**Finding a crystal with a given electron affinity among films with (11-20) faces**

Which of 11 films with (11-20) faces has an electron affinity of 3.790 eV, within 0.080 eV? To answer this, the electron affinity of one candidate after another is calculated with PBEsol in Quantum ESPRESSO.

The band gap of each candidate is already known from earlier calculations and is listed in the table below.

\begin{tabular}{lrrr}
\hline
candidate & crystal structure & film & band gap (eV) \\
\hline
InTlS2(11-20) & P6\_3/mmc & 5.7 Å & 1.04 \\
ZnHg4Se5(11-20) & R3m & 6.4 Å & 0.82 \\
In2TeC(11-20) & R3m & 3.9 Å & 1.11 \\
In2CO(11-20) & P-6m2 & 3.9 Å & 0.21 \\
ScAlN2(11-20) & P3m1 & 10.0 Å & 2.23 \\
ScAl3N4(11-20) & P3m1 & 6.4 Å & 2.61 \\
Pb5TeSe2S2(11-20) & R-3m & 8.6 Å & 1.07 \\
Mg3Hg2SeS4(11-20) & R3m & 4.1 Å & 2.03 \\
MgSnO3(11-20) & R-3 & 5.3 Å & 2.08 \\
MgSiN2(11-20) & R3m & 9.2 Å & 1.60 \\
In5SbP4(11-20) & R3m & 6.4 Å & 0.47 \\
\hline
\end{tabular}

In earlier results for films with (11-20) faces, candidates with a larger band gap have mostly had a smaller electron affinity. This is used here to narrow the choice. We begin with ScAlN2(11-20), for which the calculation gives 2.091 eV. Since the last result is too low, In5SbP4(11-20) is chosen next for its smaller band gap of 0.47 eV. The calculation gives 4.619 eV. A straight line through the last two results puts the target at a band gap of about 1.05 eV. Of the candidates left, InTlS2(11-20) (1.04 eV) comes nearest, and it gave 3.760 eV. The result falls within the tolerance, so this crystal is the one sought, found after three runs.